**The pressure required for a given lattice parameter c of TiSi2GeO8 (P3m1)**

This entry determines the pressure at which TiSi2GeO8 (P3m1) attains a lattice parameter c of 9.16 Å, within a tolerance of 0.02 Å. The calculations use PET-OMAD-S and were run in UPET 0.3.1. It should be understood that results can be obtained solely at 0, 5, 10, 15 and 20 GPa.

The first run, at 0 GPa, gives 9.21 Å. At this stage the result is too high. It is known that pressure usually shortens the lattice parameters, and the search therefore moves to 10 GPa, where the value is 9.07 Å.

According to a straight line through the last two points, the target lies at about 3.6 GPa. Of the available settings, 5 GPa is nearest. It yields 9.13 Å. No available setting meets the tolerance. The results for 0 GPa and 5 GPa, which are neighbours, enclose the target of 9.16 Å, and linear interpolation between them places it at about 3.1 GPa. The nearest result is that of 5 GPa, namely 9.13 Å.